At which biaxial strain in the (0001) plane does the product of resistivity and mean free path of TiB2 (P6/mmm) come to 21.62 ×10⁻¹⁶ Ω m², within 0.06 ×10⁻¹⁶ Ω m²? Calculations with PBEsol in the unnamed plane-wave code are used to answer this. Runs can be performed at -4.5, -3, -1.5 and 0 %, and at no other setting.

The first run, at 0 %, gives 22.51 ×10⁻¹⁶ Ω m².

The first run used the extreme setting at one end of the available range, and its value was already too high. Only settings on one side of it could therefore bring the value down, and the next run used -3 %, which gave 21.64 ×10⁻¹⁶ Ω m².

The deviation from the target is within the tolerance. The search therefore ends.